Setting the pressure to obtain a target lattice parameter c for Ge2PbC (P3m1)

Our question concerns Ge2PbC (P3m1): what pressure brings its lattice parameter c to 8.3307 Å, give or take 0.0050 Å? To find out, we run LDA calculations in GPAW. For this task, the runs have been set up at 0, 0.5, 1, 1.5 and 2 GPa and at no other settings.

At 1.5 GPa, where we start, the calculation gives 8.2847 Å. Since the value is too low and pressure usually shortens the lattice parameters, there is no need to test settings on the other side. The next run, at 1 GPa, produces 8.3077 Å. Fitting a straight line through the last two runs, we expect the target at about 0.50 GPa, so the next run is at 0.5 GPa, the nearest possible setting. It gives 8.3342 Å. This result is within the tolerance, which completes the search.

For reference, all of these runs are collected in the following table in the order they were made.

```
pressure (GPa)   c (Å)
1.5             8.2847
1               8.3077
0.5             8.3342
```